We want to find, among 11 crystals of space group P4/mmm, one whose maximum zone-centre phonon frequency without LO shift is 112 cm⁻¹ to within 20 cm⁻¹. Each candidate is calculated in turn with MACE-MPA-0 in MACE. The table below lists the volume per atom of each candidate, taken from earlier calculations.

| candidate | volume per atom (Å³) |
|---|---|
| MgTiCo6C2 | 10.583 |
| TaCrC2 | 10.010 |
| Ta5Nb2Ru7 | 16.169 |
| Ba2Zr3PbO9 | 15.253 |
| La2TiAlS6 | 20.792 |
| NdTiSO2 | 15.108 |
| K2NbSbO6 | 13.155 |
| Fe2Ni3Pt | 12.244 |
| In5Ag | 25.266 |
| LiPt4Bi2P | 24.905 |
| HfNbO4 | 10.775 |

Earlier results help here. Among crystals of space group P4/mmm, those whose volume per atom is larger mostly have a maximum zone-centre phonon frequency without LO shift that is lower, and this guides the choice. The search opens with Ta5Nb2Ru7, whose maximum zone-centre phonon frequency without LO shift is 174 cm⁻¹. The result is too high. Following the rule of thumb, we pick La2TiAlS6, which has a larger volume per atom of 20.792 Å³, and obtain 398 cm⁻¹. Here the rule of thumb fails: La2TiAlS6 lies further from the target, which shows that the volume per atom is not the only factor. Being above the target, this points to a larger volume per atom, so we try In5Ag at 25.266 Å³. It yields 106 cm⁻¹. That settles the search: this crystal is the one that was looked for.